Finding the thickness of a film with (311) faces that gives Sr (bcc) a chosen work function

We look for the thickness of a film with (311) faces at which the work function of Sr (bcc) reaches 0.91 eV, within 0.01 eV, using AM05 in SIESTA 5.4.2. The structures had been relaxed beforehand with PBEsol. The available settings are 5.1, 6.5, 8 and 9.4 Å, and runs are limited to these.

A first run at 6.5 Å returns 0.97 eV. The value is above the target. With only one point, the direction is unclear, so we try 9.4 Å and get 0.91 eV. Since this falls within the tolerance, no further run is needed.